The share of Si replaced by Ge at which the mean nearest-neighbour distance of Si3Sn (P3m1) reaches 2.4343 Å, within 0.0020 Å, is determined from LDA calculations performed with CP2K. Runs could be performed at 0, 33.3, 66.7 and 100 % only.

At 33.3 %, a value of 2.4292 Å is obtained. Being too low, this value is followed by a second run at 0 %, which is needed to determine the direction of change and gives 2.3947 Å.

The last step went in the wrong direction, so 66.7 %, on the other side, is tried next, giving 2.4352 Å. With this value, the target of 2.4343 Å is reached within the tolerance after three runs, and the search was stopped.